The aim is to find the biaxial strain in the (010) plane at which the density of Si2GeO6 (C2) reaches 2.98 g/cm³, within 0.01 g/cm³. This is determined by calculations with PBE in GPAW. Calculations are available only at the following settings: 0, +1.2, +2.4 and +3.6 %.

The first run, at 0 %, gives 3.04 g/cm³. The present value is too high. As stretching a crystal usually lowers its density, the appropriate next setting is +2.4 %. The calculation at this setting gives 2.92 g/cm³.

The straight line through the two latest results crosses the target at about +1.2 %. Accordingly, the next run is made at +1.2 %, the closest available setting. It gives 2.98 g/cm³. As this lies within the tolerance, the search terminates here.